Task: find which of 8 crystals of space group R-3 that contain oxygen has a density of 5.2 g/cm³, within 0.1 g/cm³. The density is calculated for one candidate at a time with r2SCAN+D3(BJ) in the unnamed code. The mean atomic mass is available for all candidates beforehand:

```
candidate,mean atomic mass (u)
LiSbO3,35.3
Lu4Ti3O12,54.5
HfCdO3,67.8
MgHfO3,50.2
ZnGeO3,37.2
HfZnO3,58.4
La2MgSiO6,42.6
Al3GaO6,24.7
```

Within crystals of space group R-3 that contain oxygen, candidates with a higher mean atomic mass have mostly shown a higher density in earlier results, which directs the selection.

The search starts with HfCdO3, whose density comes out as 8.6 g/cm³. Next, with a lower mean atomic mass: ZnGeO3 (37.2 u), giving 6.3 g/cm³. This is too high, so the next candidate has a lower mean atomic mass: Al3GaO6, with 24.7 u. It gives 4.5 g/cm³. Too low. A candidate with a higher mean atomic mass is next, LiSbO3 (35.3 u), which gives 5.3 g/cm³. This is the crystal being looked for. The search ends after four runs.